### Which of the crystals that contain titanium has the wanted density of states near the Fermi level

The aim is to find, among 11 crystals that contain titanium, one with a density of states near the Fermi level of 0.98 states/eV per atom, within a tolerance of 0.02 states/eV per atom. The calculations use WC in GPAW 26.7.0 and are done one candidate at a time. The volume per atom of each candidate is known from earlier calculations and is listed below.

```
candidate         volume per atom (Å³)
Zr2TiZn (P4/mmm)                  18.9
TiTaRu2 (P4/mmm)                  14.9
Zr2TiAl (P4/mmm)                  19.3
TiTaAl2 (I4/mmm)                  16.0
TiC (P6_3/mmc)                    11.8
TiCu (CsCl type)                  14.1
TiAlCu2 (P4mm)                    13.5
TiGa (P4/nmm)                     16.1
Ti3Au (Pm-3n)                     16.1
TiRh2W (P4/mmm)                   14.6
TiAl2 (I4/mmm)                    15.9
```

We rely on a trend seen in earlier results for crystals that contain titanium. Those with a larger volume per atom mostly have a higher density of states near the Fermi level.

Starting with Zr2TiAl, we obtain 1.05 states/eV per atom. The result lies above the target, so the search moves to a smaller volume per atom. Zr2TiZn, at 18.9 Å³, gives 1.13 states/eV per atom. This did not go as the rule of thumb suggested: Zr2TiZn is further from the target. The volume per atom is only part of the picture, so we continue. Since the result exceeds the target, the next choice is Ti3Au, whose volume per atom of 16.1 Å³ is smaller. It yields 0.97 states/eV per atom. The search therefore ends with this crystal.